Among 12 crystals of space group Fm-3m that contain oxygen, we look for one whose minimum direct gap equals 1.82 eV, within 0.08 eV, calculating one candidate after another with LDA in GPAW. A relaxation with PBEsol precedes these calculations and supplies the crystal structures. Below, each candidate appears with its known mean atomic mass.

```
candidate  mean atomic mass (u)
Ba2ZrGeO6                    53
BaSrZr2O6                    50
BaSrTi2O6                    42
SrCaSn2O6                    46
Ba2MgWO6                     58
CaTi2GeO6                    30
BaSrHf2O6                    68
Ba2TaBiO6                    76
K2NbVO6                      32
YScAl2O6                     28
SrHf2PbO6                    75
BaCaTi2O6                    37
```

The choice follows a trend in earlier results for crystals of space group Fm-3m that contain oxygen: where the mean atomic mass is higher, the minimum direct gap is mostly larger as well. We start with Ba2MgWO6, which gives 2.90 eV. To bring the result down toward the target, we choose a lower mean atomic mass: BaSrTi2O6 with 42 u, giving 1.77 eV. The search therefore ends with this crystal as the one sought.